At which biaxial strain in the (001) plane does the density of ErNi4Ag (F-43m) come to 10.67 g/cm³, within 0.01 g/cm³? Runs with PBEsol in VASP 6.6.1 were made to find out. Only the settings -1.5, -1, -0.5 and 0 % were available for the runs.

The run at 0 % came first and gave 10.52 g/cm³. The value so far was too low. Since stretching a crystal usually lowers its density, the next run used −1 %, which gave 10.62 g/cm³. The last two runs, joined by a straight line, met the target near −1.50 %. The next run used −1.5 %, as near as was available, and gave 10.67 g/cm³. At −1.5 %, with 10.67 g/cm³, the target was met after three runs.

The runs were made in the following order.

\begin{tabular}{lr}
\hline
strain (\%) & density (g/cm³) \\
\hline
0 & 10.52 \\
-1 & 10.62 \\
-1.5 & 10.67 \\
\hline
\end{tabular}